We sought, among 8 crystals that contain tin, a crystal with a mean nearest-neighbour distance of 2.10 Å to within 0.04 Å. Candidates were calculated one after another with PBE using SIESTA 5.4.2. The following table gives the known mean atomic mass of each candidate.

| candidate | mean atomic mass (u) |
|---|---|
| Cu2ZnSnSe4 (I-4) | 78.4 |
| Ta3Sn (Cu3Au type) | 165.4 |
| Cu2SnBi (P-6m2) | 113.7 |
| Cs2SnI6 (Fm-3m) | 127.3 |
| Sc3GeSn (Pm-3m) | 65.2 |
| Si4GeSn4C3 (Cm) | 58.0 |
| Y4HfTi2SnO14 (C2/m) | 44.2 |
| Hf2Si2GeSnN8 (Pm) | 51.2 |

The choice of candidates was guided by earlier results for crystals that contain tin, in which a higher mean atomic mass mostly goes with a larger mean nearest-neighbour distance. The search started with Hf2Si2GeSnN8, whose mean nearest-neighbour distance comes out as 1.86 Å. Since the result is too low, Cu2ZnSnSe4, whose mean atomic mass is higher at 78.4 u, was calculated next, giving 2.48 Å. A straight line through the two most recent results meets the target at a mean atomic mass near 61.7 u. The nearest remaining candidate, Sc3GeSn with 65.2 u, gives 2.72 Å. The outcome for Sc3GeSn does not follow the rule of thumb, suggesting that the mean atomic mass accounts for only part of the variation. Since the result is too high, Si4GeSn4C3, whose mean atomic mass is lower at 58.0 u, was calculated next, giving 2.09 Å. This crystal thus satisfies the target of 2.10 Å within the tolerance and is the one sought.